Tuning the change in volume per atom of AlRh (CsCl type) through the pressure

The change in volume per atom of AlRh (CsCl type) should come to -2.606 %, within 0.100 %. I searched for the pressure that does this, using PBEsol in the unnamed code. Keep in mind that the settings are limited to 1.5, 3, 4.5 and 6 GPa.

I began with a run at 3 GPa. It came out at -1.351 %. The value was too high. With one point I didn't know the direction, so I tried 4.5 GPa. That gave -1.994 %. A straight line through the last two runs reaches the target at about 5.9 GPa. The nearest available setting is 6 GPa. It gave -2.615 %. This lies within the tolerance of the target. The search took three runs.

The table below lists every run in order.

```
pressure (GPa),change in volume (%)
3,-1.351
4.5,-1.994
6,-2.615
```